The aim here is to find the strain along [001] under uniaxial stress at which the transverse strain of K2TaNbO6 (P4/mmm) reaches -0.286 %, within 0.040 %. The calculations use PBE in the unnamed code. Only the settings -2.4, -1.2, +1.2 and +2.4 % were available for the calculations.

Our first run is at +2.4 %, and it comes out at -0.362 %.
The value so far is too low. Since a crystal that is stretched in one direction usually shrinks across it, the next setting should lie on the side that corrects this, so we try +1.2 %, which gives -0.185 %.
The results for +1.2 % and +2.4 %, two neighbouring settings, bracket the target of -0.286 %, but each lies outside the tolerance. The nearest is the one for +2.4 %, which gives -0.362 %. A straight line between the two results crosses the target at about +1.9 %.